The question is which of 10 elemental crystals reaches a bulk modulus of 185.09 GPa, within 20.00 GPa. Candidates are calculated one after another using PBEsol in the unnamed code.

Known volume per atom of the candidates, taken from earlier calculations:

| candidate | volume per atom (Å³) |
|---|---|
| Au (P6_3/mmc) | 17.0 |
| C (P6_3/mmc) | 5.6 |
| Ge (diamond) | 22.9 |
| Ba (bcc) | 58.2 |
| Sr (fcc) | 51.9 |
| Li (fcc) | 20.2 |
| Si (diamond) | 20.1 |
| Ti (P6/mmm) | 16.5 |
| Pa (I4/mmm) | 23.4 |
| Re (fcc) | 14.6 |

Guide for the choice: in earlier results for elemental crystals, volume per atom and bulk modulus mostly move in opposite directions, a larger volume per atom with a lower bulk modulus.

Starting with Li: 13.70 GPa.

To raise the result, the next crystal has a smaller volume per atom: C, at 5.6 Å³. Its calculation gives 450.45 GPa.

The last two results give a linear estimate of about 14.5 Å³ for the volume per atom. Among the remaining crystals Re is closest, at 14.6 Å³. It gives 389.85 GPa.

Since the value is too high, Si is tried next for its larger volume per atom of 20.1 Å³. It gives 93.77 GPa.

Linear estimate from the last two results: a volume per atom of about 18.4 Å³. Next is Au (17.0 Å³), the closest left, with 174.40 GPa.

Close enough to 185.09 GPa, so this crystal is the one looked for.